We have 10 crystals that contain oxygen and want one with a mean nearest-neighbour distance of 1.987 Å, give or take 0.009 Å. The mean nearest-neighbour distance is calculated with PBE, using VASP, for one crystal at a time. For every candidate we already know the mean atomic mass, as the following table shows.

| candidate | structure | mean atomic mass (u) |
|---|---|---|
| Zn3AlInO6 | R3m | 39.4 |
| HfMoPbO6 | F-43m | 64.2 |
| SrZrHfPbO6 | Pm | 66.1 |
| Ca2ZrHfO6 | P4/mmm | 44.6 |
| Ti2InAgO6 | I-42m | 41.4 |
| InCuO2 | P4mm | 52.6 |
| Na4SeSO8 | F222 | 23.6 |
| LaRu2BiO6 | R3 | 64.6 |
| Cr2CoO4 | spinel | 32.4 |
| Al2CuO4 | spinel | 25.9 |

Among crystals that contain oxygen, a higher mean atomic mass has mostly gone with a larger mean nearest-neighbour distance in earlier results. This tells us where to look first.

For LaRu2BiO6, our first candidate, the calculation gives 2.122 Å. To bring the result down, we pick a crystal with a lower mean atomic mass, namely Ca2ZrHfO6 at 44.6 u. The calculation gives 2.224 Å. This is a reminder that mean atomic mass is only a guide. The result for Ca2ZrHfO6 went the wrong way, and the search goes on. To bring the result down, we pick a crystal with a lower mean atomic mass, namely Na4SeSO8 at 23.6 u. The calculation gives 1.811 Å. The linear estimate gives a mean atomic mass of about 32.5 u. The nearest candidate left is Cr2CoO4, whose mean atomic mass is 32.4 u, and its result is 1.984 Å. So this crystal fits the target within the tolerance, and we stop here.